The work function should be 4.065 eV, within 0.030 eV. Candidates: 14 films with (111) faces that contain aluminium, calculated in turn with PBEsol in VASP 6.6.1. Each candidate's mean nearest-neighbour distance is already known from earlier calculations, as listed below.

```
candidate        crystal structure                     film  mean nearest-neighbour distance (Å)
Ti2Al3Ir3(111)                   –   9 Å, Ir at the surface                                2.571
Al2Cu(111)            antifluorite                   13.2 Å                                2.457
Al2Au3(111)                      –  12 Å, Al at the surface                                2.763
LiAl3(111)              Cu3Au type                   11.6 Å                                2.800
ZnAlPt6(111)                     –   9 Å, Al at the surface                                2.694
Al2In4Au3(111)                   –  11 Å, Al at the surface                                2.777
Sc9Al2In(111)                    –   8 Å, Al at the surface                                3.071
Sc3Zr3Al2(111)                   –  10 Å, Zr at the surface                                2.965
Al2Pt(111)            antifluorite                   17.0 Å                                2.526
Sc3Al2Ni3(111)                   –  10 Å, Ni at the surface                                2.511
Sc3Al(111)                       –  10 Å, Sc at the surface                                3.012
Mg15Al2Cd3(111)                  –  13 Å, Al at the surface                                3.066
Ti2Al3Pt3(111)                   –   9 Å, Pt at the surface                                2.623
TiAl3(111)                       –   9 Å, Al at the surface                                2.716
```

In earlier results for films with (111) faces that contain aluminium, mean nearest-neighbour distance and work function mostly move in opposite directions: a larger mean nearest-neighbour distance goes with a smaller work function. The next candidate is chosen on that basis.

ZnAlPt6(111) is calculated first and gives 5.262 eV.

The result is too high. Moving to a larger mean nearest-neighbour distance, Mg15Al2Cd3(111) at 3.066 Å gives 3.876 eV.

Linear estimate: target near mean nearest-neighbour distance 3.015 Å. Sc3Al(111), at 3.012 Å, is closest among those left and gives 3.787 eV.

Sc3Al(111) does not follow the trend in mean nearest-neighbour distance and moves away from the target. Proceeding with the remaining candidates. To bring the value up, LiAl3(111) is chosen for its smaller mean nearest-neighbour distance (2.800 Å). Result: 4.051 eV.

This crystal matches the target within the tolerance, which ends the search after four runs.